Which of 15 crystals that contain lead has a volume per atom of 23.4 Å³, within 0.7 Å³? The volume per atom is calculated with PBE in VASP, one candidate at a time. We already know the mean atomic mass of every candidate. The values are listed here.

| candidate | mean atomic mass (u) |
|---|---|
| GaIn10Pb (C2) | 119 |
| Y12Co6Pb (Im-3) | 86 |
| CaLi2PbO4 (I-42m) | 41 |
| BaPbBiSbS6 (Cm) | 87 |
| Si5PbC6 (P3m1) | 35 |
| MgPbS2 (P4/mmm) | 74 |
| ZnPbTe2 (P3m1) | 132 |
| Sn3PbS4 (Pm-3m) | 86 |
| CdPbSeS (Cm) | 108 |
| Si3Pb4C (P3m1) | 116 |
| Ca3Co3Sn2Pb (Imm2) | 82 |
| HfSnPb2O6 (I4/m) | 81 |
| ZnAl2PbO6 (P-6m2) | 42 |
| CuPb2S3 (P-6) | 96 |
| Pb4TeS3 (Pm-3m) | 132 |

In earlier results for crystals that contain lead, the mean atomic mass and the volume per atom mostly rise together. A higher mean atomic mass thus points to a larger volume per atom. This guides the choice.

First comes CaLi2PbO4. Its result is 13.0 Å³.

The result is too low. We turn to a higher mean atomic mass and choose HfSnPb2O6 (81 u). It yields 14.0 Å³.

Too low. The next candidate should have a higher mean atomic mass. Si3Pb4C, at 116 u, gives 28.0 Å³.

A linear estimate from the last two results points to a mean atomic mass near 104 u. The closest remaining candidate is CdPbSeS (108 u). Its result is 30.5 Å³.

This result goes the wrong way. By the rule of thumb, CdPbSeS should have come closer. Clearly the mean atomic mass is not the only factor. The search continues. Since the result is too high, Y12Co6Pb comes next. Its mean atomic mass of 86 u is lower. The calculation gives 24.1 Å³.

This is the crystal that was looked for. The search took five runs.